Target: density of Si5C7 (Cm) equal to 3.841 g/cm³, tolerance 0.100 g/cm³. Variable: share of Si replaced by Ge. Method: r2SCAN. Program: the unnamed code. Runs are available only at the following settings: 0, 40, 60, 80 and 100 %.

Run 1, at 0 %: 2.959 g/cm³. Run 1 was made at an extreme setting, and its result was too low. The search therefore continues on one side only, with 40 %. Result: 3.832 g/cm³. This meets the target: at 40 % the value is 3.832 g/cm³. The search used two runs.